The question here is at which pressure the density of MgAgAuSn (F-43m) reaches 9.99 g/cm³, within 0.02 g/cm³. We answer it with r2SCAN calculations in VASP. The available settings are limited to 0, 1.5, 3 and 4.5 GPa.

The first run, at 0 GPa, gives 9.66 g/cm³. Our current value is too low, and pressure raises the density. The search therefore moves to 3 GPa, which gives 9.98 g/cm³. That is within the tolerance, so the search ends here.